Among 11 crystals that contain aluminium, I searched for one with a minimum direct gap of 1.696 eV, within 0.200 eV. The calculations used LAK in VASP 6.6.1, one candidate per run. The crystal structures had been relaxed beforehand with r2SCAN, a different method from the one used here.

The mean atomic mass is already known for each candidate. Here it is:

```
candidate    structure  mean atomic mass (u)
AlAgO2          Pna2_1                  41.7
AlGaIn2N4         P3m1                  47.8
AlInSbP           P3m1                  73.6
Al5InSb4As2       P3m1                  73.9
GaAlSb2             Cm                  85.1
AlGa2BP4            Cm                  37.6
SrTiAl2O6       P4/mmm                  28.5
ZnAlInO4          Imma                  38.7
AlGa4Sb5           R3m                  91.5
AlPO4           P3_121                  20.3
LuYAl2O6            R3                  41.4
```

I went by a trend seen in earlier results for crystals that contain aluminium. Those with a higher mean atomic mass mostly have a smaller minimum direct gap.

1. The first candidate is AlGa4Sb5. Its minimum direct gap comes out as 0.747 eV.
2. This falls short. GaAlSb2 has a lower mean atomic mass, 85.1 u, so I tried it next. It gives 0.915 eV.
3. From the last two runs, a linear estimate gives a mean atomic mass of roughly 55.3 u. AlGaIn2N4 has 47.8 u, the nearest of those left. The result is 1.140 eV.
4. Too low, so I picked LuYAl2O6, whose mean atomic mass is lower at 41.4 u. Its result is 5.120 eV.
5. A straight line through the last two results puts the target at a mean atomic mass of about 46.9 u. AlAgO2 comes nearest among those left, at 41.7 u. It gives 1.696 eV.

So this is the crystal that meets 1.696 eV.